Finding the shear strain between [110] and [001] that gives Mg4TiSnO8 (F-43m) the right band gap

This search looks for the shear strain between [110] and [001] that brings the band gap of Mg4TiSnO8 (F-43m) to 2.951 eV, to within 0.010 eV, using PW91 in GPAW 26.7.0. These calculations started from structures already relaxed with r2SCAN. Because runs can only be performed at 0, +1.5, +3 and +4.5 %, the question comes down to choosing among these settings.

The search begins at 0 %, where the result is 3.095 eV.
The search began at the edge of the range, where the result turned out too high. That narrowed the options to settings on one side only, and the following run, with +3 %, gives 2.987 eV.
A linear estimate from the last two runs points to roughly +4.0 %, so the next run uses the nearest available setting, +4.5 %, and yields 2.923 eV.
In the end no setting hits the mark. The neighbouring settings +3 % and +4.5 % give results that bracket the target of 2.951 eV, yet neither falls within the tolerance. The closer of the two is +4.5 %, at 2.923 eV, and a straight line between the two results would reach the target at roughly +3.8 %.